# Finding among crystals of the Cu3Au type that contain iridium a crystal with a given minimum optical phonon frequency

This search looks among 10 crystals of the Cu3Au type that contain iridium for one whose minimum optical phonon frequency equals 136.48 cm⁻¹, within 2.00 cm⁻¹. Candidates are calculated one after the other with PBEsol in VASP 6.6.1.

Earlier calculations provide the mean nearest-neighbour distance for every candidate, as shown in the following table.

| candidate | mean nearest-neighbour distance (Å) |
|---|---|
| ZrIr3 | 2.7827 |
| CrIr3 | 2.6719 |
| TiIr3 | 2.7114 |
| Al3Ir | 2.7188 |
| HfIr3 | 2.7725 |
| Ir3W | 2.7288 |
| VIr3 | 2.6844 |
| FeIr3 | 2.6690 |
| Ir3Si | 2.6832 |
| TaIr3 | 2.7473 |

In earlier results for crystals of the Cu3Au type that contain iridium, the minimum optical phonon frequency mostly rises with the mean nearest-neighbour distance, so that a larger mean nearest-neighbour distance goes with a higher minimum optical phonon frequency. The candidates are chosen accordingly.

The search begins with FeIr3, which gives 96.57 cm⁻¹.

Because the value is too low, the search turns to TaIr3, which has a larger mean nearest-neighbour distance (2.7473 Å). The calculation gives 129.90 cm⁻¹.

The last two results, joined by a straight line, meet the target at a mean nearest-neighbour distance of about 2.7628 Å. Of the remaining crystals, HfIr3 (2.7725 Å) is closest. It gives 135.96 cm⁻¹.

This value matches 136.48 cm⁻¹ within the tolerance, so this crystal is the one that was looked for.